Calculations with r2SCAN in the unnamed plane-wave code determine at which share of Mg replaced by Cd the lattice parameter c of Mg6CuSb (Amm2) reaches 10.9844 Å within 0.0100 Å. Computations were restricted to 0, 4.17, 8.33 and 16.67 %.

A first run at 4.17 % gives 11.1115 Å.

The result is above the target. To find the direction, a second run is made at 8.33 %, which gives 11.0349 Å.

Right direction, but not far enough. The next run, at 16.67 %, gives 10.9862 Å.

This lies within tolerance, so the search stops after three runs.